The density of states near the Fermi level of TiWTe4 (single layer) was calculated with Quantum ESPRESSO at the PBEsol level for several values of the share of Te replaced by Se, until a value of 0.696 states/eV per atom was reached within 0.020 states/eV per atom. The search is limited to the values 0, 25, 50, 75 and 100 %, at which calculations can be performed.

A first run at 75 % gave 0.590 states/eV per atom. The first result is below the target, so a second point at 25 % was calculated to find the direction of change. A value of 0.629 states/eV per atom was obtained.

The result moved toward the target without reaching it. A run at 0 %, further in the same direction, gave 0.752 states/eV per atom. No setting was found that meets the tolerance. The results for 0 % and 25 %, two neighbouring settings, lie on either side of 0.696 states/eV per atom. With 0.752 states/eV per atom, 0 % comes closest. Interpolating linearly between the two results gives an estimate of about 11 %.